The task is to find the strain along [001] under uniaxial stress at which InAlSb2 (P-4m2) has a band gap of 0.42 eV, within 0.01 eV. I use PBE+D4 calculations in VASP 6.6.1 for it. I can run the calculations at 0, +0.8, +1.6 and +2.4 % and at no other settings.

The first result, at 0 %, is 0.53 eV. The first run was made at an extreme of the available settings, and the value obtained was too high. Only the settings on one side therefore remain, and +1.6 % is taken next. It gives 0.46 eV. From the last two runs, a linear estimate gives about +2.51 %. The nearest available setting is +2.4 %, and there I get 0.42 eV. It falls within the tolerance, which ends the search after three runs.